Of 12 crystals of 5 elements, which reaches a volume per atom of 10.188 Å³, within 0.500 Å³? Calculations with PBEsol in the unnamed code answer this, one candidate at a time.

The mean atomic mass of each candidate is already known:

| candidate | structure | mean atomic mass (u) |
|---|---|---|
| Al2GaBSb2As2 | Cm | 66 |
| BaSrZrPdO6 | F-43m | 52 |
| La2AuPt3Si2Sn2 | C2 | 135 |
| Al2In4Sb2PN3 | Pm | 69 |
| TiZn2Ni2SiO8 | Imm2 | 32 |
| ScAlCuAgS4 | I-4 | 46 |
| BaCaAlRuO6 | F-43m | 40 |
| YScGaInN4 | R3m | 47 |
| AlGaCo2Cu2Ru2 | P4mm | 68 |
| MgCu2SiSe3S | Cm | 56 |
| Cd2Cu4Si2Te7Se | P1 | 94 |
| Sc2AlGaSiO8 | Cm | 26 |

Among crystals of 5 elements, those with a higher mean atomic mass have mostly had a larger volume per atom in earlier results, and the search uses this.

La2AuPt3Si2Sn2 is calculated first and gives 20.927 Å³. The value lies above the target, so Al2In4Sb2PN3 is chosen for its lower mean atomic mass, 69 u. It yields 20.341 Å³. Too high. Next is a crystal with a lower mean atomic mass: Sc2AlGaSiO8, at 26 u. It gives 10.383 Å³. This is within the tolerance, and the search stops at this crystal after three runs.